The question is at which biaxial strain in the (0001) plane the in-plane stress of Ba3Nb2ZnO9 (P-3m1) reaches 3.3 GPa, to within 0.6 GPa. We answer it by calculation with PET-OMat-S in UPET. The calculations are limited to a fixed set of settings, namely -2.4, -1.2, +1.2 and +2.4 %, and no values in between are available.

We begin at +2.4 % and obtain 5.9 GPa. The value so far is too high. Since more stretching needs more tensile stress, the next setting should lie on the side this indicates, and so we take -1.2 %, which gives -3.3 GPa.

From a linear estimate based on the last two runs, the target should lie near +1.4 %. The run at +1.2 %, as close as the settings allow, gives 3.1 GPa. This is within the tolerance, and the search is complete after three runs.